This part of the report searches 11 crystals that contain hafnium for one with a formation energy of −1.1489 eV/atom, within 0.1000 eV/atom, and the formation energy of each candidate is calculated in turn with PBEsol in VASP 6.6.1.

The table below gives the volume per atom for each candidate, taken from earlier calculations.

```
candidate       structure  volume per atom (Å³)
HfTiCrN3             Imm2                 9.825
LiHf2AlO6            Pmm2                12.521
Zr3HfSe8             R-3m                21.164
Zr2Hf2SiGe3O16      P-4m2                11.418
HfTaRu4Si4         P4/mmm                14.892
ZrHfNi2Si4             Pm                13.924
Zr5HfN6              Pmmm                11.730
MgHfTiO5             Amm2                12.212
KLuHf2O6             Pmm2                13.525
ZrHf3O8             P-4m2                10.866
Hf2GeN4            P2_1/m                14.472
```

For crystals that contain hafnium, earlier results indicate that a larger volume per atom usually goes together with a higher formation energy. This helped in deciding which candidate to try.

Starting with KLuHf2O6, the formation energy comes out as −3.3129 eV/atom. Since the result is too low, I chose a crystal with a larger volume per atom next, namely Zr3HfSe8 (21.164 Å³), and it gives −1.0845 eV/atom. This meets the target of −1.1489 eV/atom within the tolerance, so the search ends with this crystal after two runs.